The question was which of 10 films with (11-20) faces came to an ionisation energy of 5.4 eV, within 0.1 eV. Candidates were calculated one after the other with PBE in VASP. Earlier calculations had given the band gap for every candidate. These values are listed below.

\begin{tabular}{lrrr}
\hline
candidate & crystal structure & film & band gap (eV) \\
\hline
MnCdTe2(11-20) & R3m & 9.2 Å & 0.47 \\
SrSb2O6(11-20) & P-31m & 8.1 Å & 1.85 \\
Al3Ga2Sb4As(11-20) & R3m & 6.5 Å & 0.16 \\
GdYSb2(11-20) & R-3m & 4.4 Å & 0.54 \\
Ga5In10As11P4(11-20) & – & 11 Å, P at the surface & 0.67 \\
LiInTe2(11-20) & P3m1 & 6.9 Å & 1.18 \\
In2SbP(11-20) & P3m1 & 17.8 Å & 0.22 \\
Ga2BiSb(11-20) & R3m & 8.9 Å & 0.28 \\
Na3I2Cl(11-20) & P-3m1 & 4.4 Å & 3.63 \\
MgCd4Se5(11-20) & R3m & 8.7 Å & 1.55 \\
\hline
\end{tabular}

Previous results for films with (11-20) faces had shown that the ionisation energy was mostly higher where the band gap was larger. This was used to pick candidates.

First candidate: SrSb2O6(11-20). Its ionisation energy came out as 7.1 eV. Above target, so the search went to Al3Ga2Sb4As(11-20), whose band gap of 0.16 eV is smaller. Result: 4.9 eV. A linear estimate gave a band gap of about 0.54 eV for the target. Among the remaining crystals, GdYSb2(11-20) (0.54 eV) came nearest. It gave 4.3 eV. GdYSb2(11-20) went the wrong way, against the rule of thumb. The band gap evidently did not decide the result alone. Continued. To bring the value up toward the target, a larger band gap was tried: MgCd4Se5(11-20), at 1.55 eV, which gave 5.8 eV. From a straight line through the last two points, the target lay at a band gap of about 1.28 eV. LiInTe2(11-20), at 1.18 eV, was the closest match left, and it gave 5.4 eV. That matched the target of 5.4 eV within the tolerance, and the search among crystals stopped here.